The shear modulus of InP (zinc blende) as a function of share of P replaced by Sb

A series of PBEsol calculations in VASP was undertaken to establish the share of P replaced by Sb at which the shear modulus of InP (zinc blende) lies within 0.60 GPa of 22.46 GPa. The available settings are limited to 0, 25, 50, 75 and 100 %, and calculations at intermediate values are not possible.

The initial run was made at 50 % and produced 24.60 GPa. The value exceeds the target, but from one run it cannot be told which way to go. A second calculation at 100 % was carried out for this reason and yielded 20.28 GPa. A linear estimate from the last two results places the target at about 75 %. The run was made at 75 %, the closest setting available, and yielded 22.42 GPa. This value agrees with the target of 22.46 GPa within the tolerance, and the search ends here.